Using PBE in VASP 6.6.1, we go through 11 crystals of space group Cm one at a time, looking for a minimum direct gap of 1.1 eV within 0.1 eV. Earlier calculations give us the volume per atom of every candidate, listed below.

```
candidate	volume per atom (Å³)
NbVO5	13.5
YSc2AlIn2N6	14.9
YAl4GaN6	11.9
Li2TaNbO6	12.6
Zn3HgTe2SeS	27.2
MgZn5Se6	24.2
Cd5PbS6	27.6
Ti2SnPb3O9	14.6
LuGa2InO6	12.5
Zn5Cd3Se3S5	23.5
GaSb2AsP2	29.3
```

For crystals of space group Cm, earlier results suggest a simple rule: a larger volume per atom mostly means a smaller minimum direct gap. We follow it here.

The first candidate, Zn3HgTe2SeS, comes out at 0.3 eV. The value is too low. Going to a smaller volume per atom, the next candidate is Zn5Cd3Se3S5 at 23.5 Å³, giving 1.1 eV. Zn5Cd3Se3S5 meets the target with 1.1 eV, after two runs in total.